A sequence of runs with revPBE in SIESTA 5.4.2 is carried out to identify the biaxial strain in the (001) plane at which the minimum direct gap of ZnAl2O4 (spinel) equals 4.017 eV within 0.020 eV. The settings considered here are restricted to -3, -1.5, 0, +1.5 and +3 %.

A first calculation at 0 % gives 3.917 eV. The value is too low. To determine which way the setting should be changed, a further run is performed at +1.5 %, which gives 3.804 eV.

A linear estimate from the last two runs places the target near −1.3 %. The closest setting available is −1.5 %, and it yields 4.011 eV. With this value, the target of 4.017 eV is met within the tolerance, so the search was ended after three runs.